The task is to find the biaxial strain in the (001) plane at which Si3Ge5 (P-43m) has a maximum zone-centre phonon frequency without LO shift of 334.18 cm⁻¹. A deviation of 0.70 cm⁻¹ is allowed. Each run is a calculation with GFN1-xTB, done in tblite. The runs can be done at -1, -0.5, 0, +0.5 and +1 %. No other settings are possible.

Start with -0.5 %. The calculation returns 330.24 cm⁻¹. The value is below the target. We do not yet know the direction. A second run at -1 % gives 333.89 cm⁻¹. This meets the target of 334.18 cm⁻¹ within the tolerance. The search took two runs.